## Search over share of Al replaced by Ga for a target density of ScAl2InO6 (R3)

Which share of Al replaced by Ga gives ScAl2InO6 (R3) a density of 5.20 g/cm³, within 0.04 g/cm³? Runs with PBE in VASP settle it. Calculations are limited to the settings 0, 25, 50, 75 and 100 %.

Starting point: 50 %, giving 5.42 g/cm³. That is too high, and one run does not show which way to go, so a second run follows at 75 %: 5.62 g/cm³. A straight line through the last two runs reaches the target near 23 %. The nearest available setting is 25 %, which gives 5.21 g/cm³. That meets the target 5.20 g/cm³ within the tolerance. Search complete after three runs.